We want to find, among 12 crystals that contain germanium, a crystal with a mean nearest-neighbour distance of 2.13 Å, allowing 0.04 Å either way. The mean nearest-neighbour distance is calculated for one candidate after another with rev-vdW-DF2 in CP2K 2026.2. For every candidate, the mean atomic mass is already known. The table lists it.

<table>
<tr><th>candidate</th><th>structure</th><th>mean atomic mass (u)</th></tr>
<tr><td>Si3GeSnC3</td><td>P3m1</td><td>38.95</td></tr>
<tr><td>SiGe</td><td>wurtzite</td><td>50.36</td></tr>
<tr><td>SiGe5</td><td>Imm2</td><td>65.21</td></tr>
<tr><td>GaGe2SbTe5</td><td>P3m1</td><td>108.30</td></tr>
<tr><td>GeSb2Te2Se2</td><td>Imm2</td><td>104.18</td></tr>
<tr><td>InGe2SbTe5</td><td>P3m1</td><td>113.32</td></tr>
<tr><td>GePb</td><td>zinc blende</td><td>139.91</td></tr>
<tr><td>Si3Ge5Pb2</td><td>I-4m2</td><td>86.18</td></tr>
<tr><td>RuGe</td><td>P2_13</td><td>86.85</td></tr>
<tr><td>GeSb2Se4</td><td>R3m</td><td>90.29</td></tr>
<tr><td>Ge3PbC4</td><td>P3m1</td><td>59.14</td></tr>
<tr><td>Si4Ge2PbC3</td><td>R3m</td><td>50.08</td></tr>
</table>

Earlier results tell us something helpful about crystals that contain germanium: those with a higher mean atomic mass mostly have a larger mean nearest-neighbour distance. We let this guide the search.

Starting with Si3GeSnC3, we get a mean nearest-neighbour distance of 2.02 Å. The result is below the target. Following the rule of thumb, we move to a higher mean atomic mass and choose Si4Ge2PbC3 (50.08 u), which gives 2.12 Å. This crystal matches the target closely enough, and the search is complete.